Looking for the biaxial strain in the (001) plane that gives In2Au (antifluorite) a density of 10.184 g/cm³ (within 0.010 g/cm³). Using PBEsol in GPAW. The available settings are -1, -0.5, 0, +0.5 and +1 %. Nothing in between can be run.

Initial setting +1 %. Got 10.116 g/cm³. The result is too low. From physics, stretching a crystal usually lowers its density. So the search goes to 0 %. It gives 10.213 g/cm³. From a straight line through the last two results: about +0.30 %. Nearest setting, +0.5 %, gives 10.164 g/cm³. The search ends here. The results for 0 % and +0.5 % bracket 10.184 g/cm³, but both miss the tolerance. +0.5 % comes closest with 10.164 g/cm³. A line through the two results hits 10.184 g/cm³ near +0.30 %.